To find the pressure at which Mg3Zn2O5 (R-3m) has a density of 4.907 g/cm³ (within 0.010 g/cm³), calculations were run with PBE using the unnamed plane-wave code. The data set contains runs for 0, 2, 4 and 8 GPa, and for no other settings.

The first setting tried is 0 GPa, and the result is 4.788 g/cm³. Because pressure raises the density, a value that is too low tells us which side to search next. The next setting is 2 GPa, with a result of 4.849 g/cm³.

Drawing a straight line through the last two results puts the target near 3.9 GPa. The closest setting that can be used is 4 GPa, and it gives 4.907 g/cm³. This meets the target of 4.907 g/cm³ within the tolerance. The search took three runs in total.